The question was at which pressure the lattice parameter a of ZnCdTe2 (R3m) reaches 4.4790 Å, within 0.0040 Å. I answered it with PBE calculations in VASP. Runs are possible at 0, 0.5, 1 and 2 GPa and at no setting in between.

Starting at 0 GPa, the calculation gave 4.5185 Å. With the current value too high, and given that pressure usually shortens the lattice parameters, the sensible next step was 0.5 GPa. It produced 4.4988 Å. Going by a straight line through the last two points, about 1.00 GPa should hit the target. The nearest setting, 1 GPa, gave 4.4799 Å. Since that falls inside the tolerance, no further runs were needed. In total it took three runs.